### Searching elemental crystals for a target longitudinal speed of sound

This search covers 13 elemental crystals. The goal is a longitudinal speed of sound of 5.48 km/s within 0.10 km/s, and we calculate candidates one at a time using PBE in CP2K.

From earlier calculations, the mean nearest-neighbour distance is already known for every candidate:

```
candidate,structure,mean nearest-neighbour distance (Å)
Mo,bcc,2.74
Ni,fcc,2.49
Sn,P6_3/mmc,2.89
Zr,fcc,3.20
C,diamond,1.55
Os,hcp,2.69
Pd,fcc,2.80
Ge,R-3,2.52
Ru,fcc,2.70
Hf,fcc,3.17
Ti,fcc,2.91
Ge,diamond,2.50
Ir,fcc,2.73
```

Earlier results for elemental crystals show that those with a larger mean nearest-neighbour distance mostly have a lower longitudinal speed of sound, which helps choose where to look next.

We start with Ru, which gives a longitudinal speed of sound of 6.83 km/s. The value lies above the target, and Sn, whose mean nearest-neighbour distance of 2.89 Å is larger, is tried next. The result is 3.43 km/s. Following a straight line through the two latest results, we aim for a mean nearest-neighbour distance of about 2.78 Å. That points to Pd (2.80 Å), which gives 4.48 km/s. Too low a value calls for a smaller mean nearest-neighbour distance. The candidate Ir, with 2.73 Å, is calculated next and gives 5.45 km/s. This is the crystal we were looking for, so the search stops here.